We look for the biaxial strain in the (001) plane at which the density of ZrHfNbN3 (I4mm) reaches 9.56 g/cm³ within 0.03 g/cm³, and answer this with PBEsol calculations in GPAW 26.7.0. Only the settings 0, +1, +2 and +3 % are open to calculation.

The first run, at +1 %, gives 9.81 g/cm³. So far the result is too high, and stretching a crystal usually lowers its density. The search therefore continues with +2 % and obtains 9.65 g/cm³. A straight line through the two latest results crosses the target near +2.6 %. We therefore calculate at +3 %, the nearest setting, and get 9.50 g/cm³. The search ends without a match. Between +2 % and +3 % the results pass 9.56 g/cm³, but neither is close enough. The best of them is +3 %, which gives 9.50 g/cm³. Interpolating linearly between the two results gives roughly +2.6 % for the target.